### Which of the crystals of four elements has the wanted transverse speed of sound

So here's the problem: of 11 crystals of four elements, which one has a transverse speed of sound of 2.439 km/s, to within 0.080 km/s? We'll compute the transverse speed of sound one candidate at a time, with PBEsol in the unnamed plane-wave code. So before starting, here is the volume per atom of each candidate, as found in earlier calculations.

| candidate | volume per atom (Å³) |
|---|---|
| KBaTi2O6 (Fm-3m) | 12.271 |
| Be2SiSnP4 (I-4) | 17.946 |
| HfWCN (P3m1) | 11.008 |
| NbMnInCo (F-43m) | 14.064 |
| Zn2Ge2Sb3P (C2) | 25.702 |
| ZrTiNb2N4 (I-4m2) | 10.556 |
| Hf2TiCN2 (P-3m1) | 11.015 |
| SrSn2PbO6 (P4/mmm) | 13.440 |
| Ba2NbBiO6 (P4/mmm) | 15.565 |
| NbWSi3Ge (P4mm) | 14.237 |
| Zn6Te3Se2S (P3m1) | 24.558 |

The choice is guided by earlier results for crystals of four elements, in which a larger volume per atom mostly came with a lower transverse speed of sound.

For the first run we take SrSn2PbO6 and get 3.414 km/s.

Since that's too high, we look for a larger volume per atom. For Be2SiSnP4 the volume per atom is 17.946 Å³, and the result is 4.187 km/s.

Against what the rule of thumb suggests, Be2SiSnP4 takes us further from the target, which shows the volume per atom isn't the whole story. We're over the target, so the next candidate should have a larger volume per atom. Zn2Ge2Sb3P has 25.702 Å³, and it comes out at 2.447 km/s.

This result falls within the tolerance, which makes this crystal the one being looked for.